Which of the crystals of space group P4/mmm has the effective electron mass we want?

Among 13 crystals of space group P4/mmm, which one has an effective electron mass of 0.468 mₑ, within 0.020 mₑ? I find out with PBEsol calculations in Quantum ESPRESSO 7.5, one crystal at a time. Here is the band gap of each candidate, as known from previous calculations.

```
candidate,band gap (eV)
YScAl2N4,0.4
Mg2SeS,2.1
CaZrAl2O6,1.8
BaSrO4,2.4
Ba3HfTi2O9,1.8
HfAl2PbO6,2.3
HfPbSO2,1.3
Sr3HfTi2O9,1.8
BaCaHf2O6,3.6
YBi2O4F,1.1
Ba2SeO,1.4
Al2InF9,4.5
CsRbPb2Br6,1.4
```

Earlier results for crystals of space group P4/mmm show that those with a larger band gap mostly have a larger effective electron mass. I use this to choose the next candidate.

I start with CsRbPb2Br6. The calculation gives 0.191 mₑ. Since the value is too low, I move to BaCaHf2O6, whose band gap is larger at 3.6 eV. The result is 0.470 mₑ. I have found my crystal. BaCaHf2O6 comes to 0.470 mₑ, after two runs in total.